At which strain along [100] under uniaxial stress does the band gap of ZrSi2O6 (C222) reach 4.960 eV, to within 0.005 eV? Calculations with optB88-vdW in SIESTA can answer that. These values rest on structures that had already been relaxed with a different method, PBE. The search is confined to -2, -1, 0, +1 and +2 %, as these are the only settings at which runs can be made.

To begin with, a calculation at -2 % yields 4.873 eV.

With the first run at a limit of the range and its value too low, the remaining candidates all lie on one side. Trying 0 % next gives 4.958 eV. Close enough: the search is complete.